Adjusting share of Ta replaced by V to reach a chosen maximum gap near the Fermi level in Ta2O5 (Pmmn)

The question was at which share of Ta replaced by V the maximum gap near the Fermi level of Ta2O5 (Pmmn) came to 3.15 eV, within 0.02 eV. This was answered by HSE06 calculations in the unnamed plane-wave code. Settings available for the runs: 0, 6.25, 12.5 and 25 %. Nothing in between could be run.

Started at 6.25 %. Result: 3.27 eV. Since the value was too high and one run gave no direction, the next run was placed at 12.5 %. Result: 3.20 eV. The last step went the right way but not far enough, so the next run was at 25 %, further on. It gave 3.14 eV. That met the target within the tolerance. The search was closed after three runs.